This section looks for the pressure that brings the mean nearest-neighbour distance of Rh3Pb2Se2 (R-3m) to 2.5353 Å within 0.0020 Å. Each run is a PBEsol calculation in Quantum ESPRESSO. Calculations are limited to this set: 0, 2, 4 and 8 GPa.

Our starting point is 4 GPa, with a result of 2.5315 Å. It helps to remember that pressure usually brings the atoms closer together. Our value is too low, so 2 GPa is the next setting on the right side, and it gives 2.5397 Å. The target of 2.5353 Å lies between the results for the neighbouring settings 2 GPa and 4 GPa, but neither result is within the tolerance. The closer of the two is 4 GPa, with 2.5315 Å. A straight line between the two results reaches 2.5353 Å at about 3.1 GPa.